**Adjusting biaxial strain in the (001) plane to set the density of Ba2TiSnO6 (Pmm2)**

For Ba2TiSnO6 (Pmm2), the biaxial strain in the (001) plane giving a density of 6.61 g/cm³, within 0.01 g/cm³, was sought. The runs used CHGNet 0.3.0+D3(BJ) in the chgnet package. Runs were available for -2, -1, 0, +1 and +2 %, and only for these.

A first run was made at 0 %. It gave 6.47 g/cm³. −2 % was run next and gave 6.61 g/cm³. It lay on the side indicated by physics, since stretching a crystal usually lowers its density and the value so far had been too low. Since this met the target within the tolerance, the search was complete after two runs.